Setting the lattice parameter c of RbPbI2Br (P4/mmm) through the pressure

Which pressure brings the lattice parameter c of RbPbI2Br (P4/mmm) to 5.70 Å? We accept anything within 0.01 Å. To find out, we run PBE+D3 in CP2K 2026.2. The catch is that runs exist for 0, 1, 2 and 3 GPa and for nothing in between.

Start with 0 GPa. The value comes out at 5.92 Å. The value came out too high. What we know is that pressure usually shortens the lattice parameters. So 1 GPa is the sensible next step. It gives 5.83 Å.

Draw a straight line through the last two runs. It hits the target at about 2.4 GPa. The nearest setting we can use is 2 GPa, and it gives 5.76 Å. Use the last two points for a linear estimate. That gives about 2.9 GPa. The available setting nearest to it is 3 GPa, with 5.70 Å. That result falls inside the tolerance. The search ends here, with four runs in total.